A search over the pressure for the effective electron mass of Sc2SeO2 (I4/mmm)

Using PBEsol as run in VASP 6.6.1, calculations are performed for Sc2SeO2 (I4/mmm) at several values of the pressure until its effective electron mass lies within 0.04 mₑ of 3.38 mₑ. For this question, the available settings are 0, 5, 10 and 15 GPa. Runs at any setting in between cannot be made.

As a starting point, a run at 0 GPa yields 2.98 mₑ. With the first run at an extreme setting and its value too low, all remaining choices lay on one side. Of these, 10 GPa was taken next. Its result was 3.37 mₑ. This is close enough to the target to end the search, which took two runs in total.